## Data on MgZn7Te8 (Pm): strain along [100] under uniaxial stress and the resulting volume per atom

The aim is to find the strain along [100] under uniaxial stress at which the volume per atom of MgZn7Te8 (Pm) reaches 29.34 Å³, to within 0.02 Å³. The volume per atom is calculated with PET-MAD-S 1.6 in UPET. Calculations are available only at the following settings: 0, +0.8, +1.6 and +2.4 %.

At 0 %, the first run yields 29.13 Å³. Because stretching a crystal usually gives it more volume, a value that is too low points the search towards +0.8 %, where the result is 29.23 Å³.

A linear estimate from the last two runs puts the target at about +1.68 %. The closest setting available is +1.6 %, and it gives 29.33 Å³. This is within the tolerance, and the search ends after three runs.